### Which of the crystals that contain palladium reaches the target longitudinal speed of sound

Which of 15 crystals that contain palladium reaches a longitudinal speed of sound of 5.410 km/s within 0.100 km/s? We answer this by calculating each candidate in turn with MACE-MPA-0 in MACE.

The known mean atomic mass of all candidates appears in the table below.

| candidate | structure | mean atomic mass (u) |
|---|---|---|
| MnFePdPt | Cmmm | 103.07 |
| SrZrAl4Pd4 | P4mm | 71.25 |
| CuPdSn2 | P3m1 | 101.85 |
| Mn2Ni6Pd3Pt | Pmm2 | 81.36 |
| Co2NiPdSi3Ge | Pm | 54.98 |
| SrPd4Pt | Cmmm | 118.06 |
| Pd3PtSi4 | Pm | 78.34 |
| Zn2PdPtO4 | R-3m | 62.03 |
| Pd2PtRuGe4 | Pm | 99.94 |
| NiPdGe2 | P4mm | 77.59 |
| Eu3In4Pd4 | I-43m | 121.89 |
| NiPdSi2 | Pm | 55.32 |
| La3Pd3As4 | I-43d | 103.57 |
| AuPd | P4/mmm | 151.69 |
| In3Pd8Bi | P-6m2 | 117.07 |

Among crystals that contain palladium, a higher mean atomic mass mostly goes with a lower longitudinal speed of sound, according to earlier results. The search uses this to pick the next candidate. Our first calculation, on Pd2PtRuGe4, returns 4.375 km/s. The result falls short of the target. We therefore pick Zn2PdPtO4, whose mean atomic mass is lower at 62.03 u, and obtain 4.582 km/s. Too low. The next candidate, Co2NiPdSi3Ge, has a lower mean atomic mass (54.98 u) and yields 6.085 km/s. A linear estimate from the last two results suggests a mean atomic mass of about 58.15 u. Among those left, NiPdSi2 is closest with 55.32 u. Its result is 5.916 km/s. After four runs, the search ends without a match. The results so far and the search rule place the mean atomic mass of the wanted crystal between 55.32 u and 62.03 u, yet none of the untried candidates falls in that range. The closest result belongs to NiPdSi2, at 5.916 km/s.